## Matching a desired minimum direct gap within a set of crystals of two elements

Among 10 crystals of two elements, I looked for one with a minimum direct gap of 3.5 eV within 0.2 eV, calculating the minimum direct gap with BLYP in Quantum ESPRESSO for one candidate at a time. For the geometries, I used structures relaxed beforehand with a different method, PBE.

The mean atomic mass of each candidate is already known and is listed in the table below.

| candidate | structure | mean atomic mass (u) |
|---|---|---|
| SiC | P6_3mc | 20.05 |
| SiC | R3m | 20.05 |
| GaN | zinc blende | 41.87 |
| Si4Sn | R-3m | 46.21 |
| WO3 | P4/nmm | 57.96 |
| SiC | zinc blende | 20.05 |
| ZrO2 | Pca2_1 | 41.07 |
| Rb2O | R-3m | 62.31 |
| SiO2 | R32 | 20.03 |
| SiC | wurtzite | 20.05 |

For crystals of two elements, previous results indicate that the minimum direct gap is mostly smaller when the mean atomic mass is higher. This guided my selection.

I started the search with GaN, whose minimum direct gap came out as 1.6 eV. With the result too low, I selected SiC (P6_3mc), which has a lower mean atomic mass of 20.05 u. It yielded 3.4 eV. The crystal thus meets the criterion, and the search was complete after two runs.